Searching crystals that contain bromine for a wanted bulk modulus

We search 12 crystals that contain bromine for a bulk modulus of 13 GPa, within 3 GPa, using PET-OMat-S calculations in UPET, one candidate after another. Before starting, look at the formation energy of the candidates, which earlier calculations provide:

```
candidate,structure,formation energy (eV/atom)
Ca4I5Br3,Cm,-1.89
Li6VBr4Cl4,I4/mmm,-1.67
Rb4CuPBr3,P-6m2,-1.19
Sr4GeBr4,P-43m,-1.52
Mg2AsBr,R3m,-0.77
Rb2CuPbBr6,Fm-3m,-1.19
Ag3BrCl2,Immm,-0.52
RbGeBr3,cubic perovskite,-1.20
Ca2PBr,R-3m,-1.63
Ti2SnBrN3,P4/mmm,-0.65
Pd2Sb2PBr,P2_1,-0.30
Cs2Pb2I3Br3,Pmmm,-1.28
```

For crystals that contain bromine, the formation energy and the bulk modulus mostly rise together in earlier results, with a higher formation energy going with a higher bulk modulus. The choice below follows this.

We start with Pd2Sb2PBr. Its bulk modulus comes out as 81 GPa. That is too high, so the next candidate should have a lower formation energy: Rb4CuPBr3, with -1.19 eV/atom. It gives 14 GPa. The search among the candidates therefore ends with this crystal, whose result lies within the tolerance.